## Adjusting the lattice parameter a of K2CuAs (Cmcm) by varying the pressure

Our question concerns K2CuAs (Cmcm): for which pressure is its lattice parameter a equal to 9.6710 Å, within a tolerance of 0.0300 Å? We answer it by calculation, using UPET with PET-MAD-S 1.6. The available settings are limited to 0, 1.5, 3 and 4.5 GPa, and the answer must be sought among these.

At 0 GPa, the calculated value is 10.0558 Å. Our result is too high, and we use what is known to decide the next step. As pressure usually shortens the lattice parameters, the appropriate setting is 1.5 GPa. With it we obtain 9.8502 Å.

A straight line through the last two results reaches the target at about 2.8 GPa. The nearest available setting is 3 GPa, which gives 9.6845 Å. This is within the tolerance of the target, so the search ends here after three runs.